Protocol: finding a chosen formation energy within a set of crystals that contain lead

Target: a formation energy of −0.55 eV/atom, within 0.10 eV/atom, among 13 crystals that contain lead. Method: WC in SIESTA, one candidate per run.

Before the search starts, the volume per atom of the candidates is already available from earlier calculations. The values are collected here.

```
candidate           volume per atom (Å³)
VPb3N3 (Cmcm)                      18.33
PbTiO3 (P4mm)                      12.42
Sn3PbTe4 (Pm-3m)                   32.15
LaNbPb2O6 (P4/mmm)                 15.97
Cd2PbSe2S (P-3m1)                  23.65
SiGePb4C2 (Pm)                     25.11
Ba2TiPbO6 (Fm-3m)                  14.15
YTaPb2O6 (P4/mmm)                  14.48
SnPbTeS (R3m)                      28.79
HfPbO2F2 (R3m)                     13.66
Zr2TiPb3O9 (Cmmm)                  13.67
Ba2HfPbO6 (P4/mmm)                 15.14
Ba2SnPbO6 (Fm-3m)                  15.26
```

For crystals that contain lead, earlier results suggest that the volume per atom and the formation energy mostly rise together. Candidates with a larger volume per atom are therefore expected to have a higher formation energy.

1. Candidate 1 is LaNbPb2O6, giving −2.05 eV/atom.
2. Since the value is too low, the next crystal should have a larger volume per atom. The choice is Cd2PbSe2S, at 23.65 Å³, and it yields −0.57 eV/atom.

That is within the tolerance, so this is the crystal the search was meant to find.